This section finds the pressure at which the maximum zone-centre phonon frequency without LO shift of ScAl2InN4 (P3m1) comes to 775.4 cm⁻¹, within 1.0 cm⁻¹, using calculations with PBEsol in VASP. Calculations are available only at 0, 1.5, 3 and 4.5 GPa.

At 0 GPa, the first calculation gives 753.3 cm⁻¹.

At the first setting, which lies at the edge of the range, the value was too low. The search continues on the only side left, with 3 GPa, and the result is 768.2 cm⁻¹.

Drawing a straight line through the last two results puts the target near 4.4 GPa. The run is made at 4.5 GPa, the nearest available setting, and gives 775.5 cm⁻¹.

That is close enough to the target of 775.4 cm⁻¹, and the search stops here.